To locate the strain along [010] under uniaxial stress giving a transverse strain of -0.9 % (within 0.1 %) for Ti3MoCN (Imm2), a series of CHGNet 0.3.0 calculations was run in the chgnet package. The grid of settings comprised -3, -1.5, +1.5 and +3 % only.

Starting at -3 %, we obtained 0.9 %.

Because a crystal that is stretched in one direction usually shrinks across it, and the result up to that point was too high, +1.5 % was chosen next. It gave -0.5 %.

The straight line through the previous two runs crossed the target at about +2.8 %. At +3 %, the setting nearest to this, the value was -0.9 %.

With this result inside the tolerance, the search ended.